Among 13 crystals of space group P6_3mc, we look for one with a band gap of 2.462 eV, within 0.100 eV, calculating each candidate separately with HSE06 in VASP 6.6.1. These calculations start from structures that had already been relaxed with PBE.

The table below lists the mean atomic mass of each candidate, which is already known.

| candidate | mean atomic mass (u) |
|---|---|
| VAlO4 | 23.7 |
| NaGeN | 36.5 |
| PbS | 119.6 |
| CdZnS2 | 60.5 |
| ScGa2N3 | 37.7 |
| NaSnP | 57.6 |
| TaGaC2 | 68.7 |
| VGaC2 | 36.2 |
| CdS | 72.2 |
| Hg2SeS | 128.1 |
| Al2GaN3 | 27.6 |
| Ga2InN3 | 49.4 |
| LiCoO2 | 24.5 |

Among crystals of space group P6_3mc, a higher mean atomic mass mostly goes with a smaller band gap, according to earlier results. The search uses this to choose the next candidate.

Calculating Al2GaN3 first gives a band gap of 4.341 eV.

Too high. A higher mean atomic mass should help, so CdS (72.2 u) comes next and yields 2.129 eV.

A linear estimate from the last two results places the target near a mean atomic mass of 65.5 u. The closest remaining candidate is TaGaC2 (68.7 u), which yields 1.182 eV.

Against expectation, TaGaC2 gives a value further from the target, so the mean atomic mass is only part of the picture. The search continues. Since the value is too low, we turn to NaGeN, with a lower mean atomic mass of 36.5 u. The result is 2.455 eV.

That matches the target of 2.462 eV, so this is the crystal that was sought.